The density of GaIn2BAs4 (I-4) is to be brought to 5.37 g/cm³, within 0.01 g/cm³, by adjusting the biaxial strain in the (100) plane. All runs use PET-OMat-S in UPET. Calculations are available only at the following settings: -2, -1, 0, +1 and +2 %.

The first run, at 0 %, gives 5.43 g/cm³.

At this stage the result is too high. It is known that stretching a crystal usually lowers its density. The search therefore moves to +1 %, where the value is 5.37 g/cm³.

The value is sufficiently close to the target of 5.37 g/cm³, and the search is complete after two runs.